# Selecting a crystal by minimum direct gap from crystals that contain gallium

Among 16 crystals that contain gallium, which one reaches a minimum direct gap of 1.06 eV within 0.10 eV? LDA calculations in VASP test one candidate at a time.

The table lists the known mean atomic mass of every candidate.

```
candidate          mean atomic mass (u)
Al3Ga2As5 (R3m)                    59.5
Ga4Se3S (P3m1)                     68.5
Ga2InP3 (I-4m2)                    57.9
Ga6Sb2As3P (Pmm2)                  76.5
Ga3InSe3S (P3m1)                   74.1
ScGaIn2O6 (R3)                     44.0
ScAlGaN3 (P3m1)                    30.6
Y2AlGa2N5 (R3m)                    41.4
AlGa3Sb4 (Amm2)                    90.4
ScAl4GaN6 (P3m1)                   25.6
AlGa4As5 (R3m)                     68.0
Al3Ga3As5P (P3m1)                  58.0
GaBSbP (P3m1)                      58.3
Al3GaAsP3 (R3m)                    39.8
LuGaO3 (R3c)                       58.5
AlGa2N3 (Immm)                     34.7
```

The search is guided by a trend seen in earlier results for crystals that contain gallium: where the mean atomic mass is higher, the minimum direct gap is mostly smaller.

Starting with LuGaO3, the result is 3.86 eV.

The result is too high. A crystal with a higher mean atomic mass follows, AlGa3Sb4 at 90.4 u, and gives 0.21 eV.

The last two results, joined by a straight line, call for a mean atomic mass near 83.0 u. Among those left, Ga6Sb2As3P (76.5 u) is closest. It gives 0.22 eV.

Since the value lies below the target, AlGa4As5 is chosen next for its lower mean atomic mass of 68.0 u. It yields 0.66 eV.

Drawing a straight line through the last two results gives a mean atomic mass of about 60.3 u. Al3Ga2As5, with 59.5 u, lies nearest and yields 1.08 eV.

The result lies within the tolerance, so this crystal is the one sought. The search took five runs.